**Dependence of the lattice parameter b of H7C11N (P2_1/c) on pressure**

This search determines the pressure that brings the lattice parameter b of H7C11N (P2_1/c) to 5.198 Å (tolerance 0.010 Å). Each run is a MACE-MPA-0+D3(BJ) calculation in MACE. Runs are available only at 0, 1, 2 and 4 GPa.

We begin at 4 GPa and obtain 5.129 Å. Because pressure usually shortens the lattice parameters, a value that is too low calls for a move toward 2 GPa. That run gives 5.199 Å. The result matches the target of 5.198 Å within the tolerance, so the search stops after two runs. Between the runs, the interpolated setting for exactly 5.198 Å is about 2.03 GPa.